Question: at what share of K replaced by Rb is the density of K3Cr2AgO8 (P-3m1) equal to 3.558 g/cm³, within 0.030 g/cm³? Method: MACE-MPA-0 calculations with MACE 0.3.16. Keep in mind that runs can be done at 0, 33.3, 66.7 and 100 % and nowhere in between.

We start at 0 % and get 3.166 g/cm³. The first result, taken at an end of the range, was too low. That leaves settings on one side only, so we go on with 66.7 %, which yields 3.572 g/cm³.

That is close enough to the target of 3.558 g/cm³, and we are done after two runs. For exactly 3.558 g/cm³, interpolation between the runs gives about 64.4 %.